## Selection of a crystal from crystals of space group C222 that contain oxygen by its lattice parameter a

We screen 14 crystals of space group C222 that contain oxygen for a lattice parameter a of 5.1902 Å, allowing 0.0200 Å, with sequential CHGNet 0.3.0 calculations in the chgnet package.

All candidates come with a known mean atomic mass, given in the following table.

| candidate | mean atomic mass (u) |
|---|---|
| TiV3O8 | 27 |
| Ti3NbO8 | 30 |
| ZrHfTi2O8 | 41 |
| ZrHfSi2O8 | 38 |
| Ti2GeO6 | 29 |
| Y2TaNbO8 | 48 |
| ZrHfGe2O8 | 45 |
| Hf2GeO6 | 58 |
| HfTiV2O8 | 38 |
| TiSi2O6 | 22 |
| HfTi3O8 | 38 |
| ZrHfMo2O8 | 49 |
| ZrHfTa2O8 | 63 |
| Si2GeO6 | 25 |

In earlier results for crystals of space group C222 that contain oxygen, crystals with a higher mean atomic mass mostly show a larger lattice parameter a. The search relies on this trend.

1. The first candidate is Ti2GeO6, whose lattice parameter a comes out at 5.7166 Å.
2. A lower mean atomic mass should lower the result, so we calculate TiSi2O6, with 22 u, and find 5.1718 Å.

This makes it the crystal sought, and the search stops here.